At which strain along [010] under uniaxial stress does the uniaxial stress of InPO4 (Pnma) come to 2.78 GPa, within 0.30 GPa? We answer this with calculations using PET-OMAD-S in UPET. Calculations were possible only at -2.4, -1.2, +1.2 and +2.4 %.

Starting with +1.2 %, we get 1.52 GPa. The value so far is too low. Since more stretching needs more tensile stress, the next setting should lie on the side that corrects this, so we try +2.4 %, which gives 2.95 GPa. That is close enough to the target of 2.78 GPa, and the search stops after two runs. Between the runs, an interpolation gives about +2.26 % for exactly 2.78 GPa.